This brief seeks the pressure that brings the mean nearest-neighbour distance of HfTi2SiO8 (Pmmm) to 1.888 Å within 0.001 Å, using r2SCAN in VASP. No settings other than 0, 2.5, 5 and 7.5 GPa are available for calculation.

Starting at 0 GPa gives 1.904 Å. Because pressure usually brings the atoms closer together, a value that is too high points towards 2.5 GPa. That setting yields 1.897 Å. From the last two runs, a linear estimate places the target at roughly 5.7 GPa. The run at 5 GPa, the nearest setting, yields 1.890 Å. The last step helped but did not reach the target. The next run, at 7.5 GPa, gives 1.884 Å. Neither 5 GPa nor 7.5 GPa, adjacent among the available settings, lands within the tolerance of the target value, though 1.888 Å lies between their results. Closest: 5 GPa, giving 1.890 Å. Interpolating linearly gives roughly 5.8 GPa.